Using MS2 in GPAW, we search for the biaxial strain in the (001) plane at which the in-plane stress of SiC (zinc blende) equals -5.0 GPa, give or take 0.9 GPa. Calculations are available only at -2, -1, +1 and +2 %, so the answer has to be one of these settings.

Starting at -2 %, we find -9.8 GPa. At present the result is too low. We know that more stretching needs more tensile stress, and this points towards -1 %. That setting gives -4.7 GPa. The result is therefore acceptable and no further runs are needed. For the record, interpolating between the runs gives about -1.06 % as the setting for exactly -5.0 GPa.